ZrTi3O8 (Cm): setting the density with the biaxial strain in the (100) plane

Using rigid-ion Morse in LAMMPS, we look for the biaxial strain in the (100) plane that brings the density of ZrTi3O8 (Cm) to 3.83 g/cm³, with a tolerance of 0.01 g/cm³. The available settings are limited to 0, +0.8, +1.6 and +2.4 %.

Our first try is at 0 %, which gives 3.90 g/cm³. Our current value is too high, and stretching a crystal usually lowers its density. The search therefore moves to +0.8 %, which gives 3.87 g/cm³. The last two runs, joined by a straight line, put the target at roughly +1.87 %. At +1.6 %, the closest setting to that, the result is 3.83 g/cm³. This is close enough to the target, and no further runs are needed.